The task for Na5PF2 (P4/mmm) is to find the pressure that brings its mean nearest-neighbour distance to 2.223 Å, within 0.006 Å, using PBE+D3(BJ) calculations in VASP 6.6.1. Runs can be done at 0, 3, 6, 9 and 12 GPa only.

At 12 GPa, the first calculation returns 2.212 Å. Result too low at this point. It is known that pressure usually brings the atoms closer together. Following that, 9 GPa was tried and gave 2.241 Å. Neither 9 GPa nor 12 GPa comes within tolerance of the target, although the two neighbours bracket 2.223 Å. Of the two, 12 GPa is closer, at 2.212 Å. By linear interpolation the target would sit at about 10.9 GPa.